**Tuning the lattice parameter a of MgPbTeSe (P3m1) by pressure**

For MgPbTeSe (P3m1), the lattice parameter a should reach 4.093 Å, give or take 0.010 Å. The setting varied is the pressure, and each run uses PBEsol in VASP. Runs are available only at the following settings: 0, 1.5, 3 and 4.5 GPa.

At 0 GPa, the starting point, the result is 4.292 Å. The value so far is too high. Since pressure usually shortens the lattice parameters, the next setting to try is 1.5 GPa, and it gives 4.222 Å.

The last two runs, joined by a straight line, give an estimate of about 4.3 GPa. The next run therefore goes to 4.5 GPa, the nearest available setting, giving 4.099 Å. The result lies within the tolerance, and the search is finished.